## A hunt through crystals that contain aluminium for a given formation energy

The search covers 11 crystals that contain aluminium. The goal is a formation energy of -2.793 eV/atom, within 0.100 eV/atom. One by one, candidates get a SevenNet-l3i5 calculation in SevenNet 0.13.0.

Earlier calculations supply one number per candidate: its volume per atom. The table gives these numbers.

| candidate | structure | volume per atom (Å³) |
|---|---|---|
| KAlRu2O6 | Imm2 | 11.326 |
| Lu2ScAlO6 | R-3 | 11.506 |
| V3Al | Pm-3n | 13.894 |
| Al2B2SbAs3 | Cm | 19.491 |
| LaTiAl2O6 | P4/mmm | 10.184 |
| LiZr2AlO6 | Pmm2 | 13.326 |
| AlGa2SbN4 | P-42m | 13.035 |
| SrAlGaGe2O8 | P3 | 15.423 |
| Al3GaSb2As2 | Pmm2 | 27.076 |
| Ga3AlAs4 | Pmm2 | 23.814 |
| BaTiAl2O6 | R32 | 11.058 |

A rule of thumb guides the next pick. In earlier results for crystals that contain aluminium, those with a larger volume per atom mostly have a higher formation energy.

The search begins with BaTiAl2O6. The calculation gives -2.658 eV/atom. To bring the value down, we need a smaller volume per atom. LaTiAl2O6 has 10.184 Å³ and gives -2.779 eV/atom. So the search has found its crystal. It took two runs.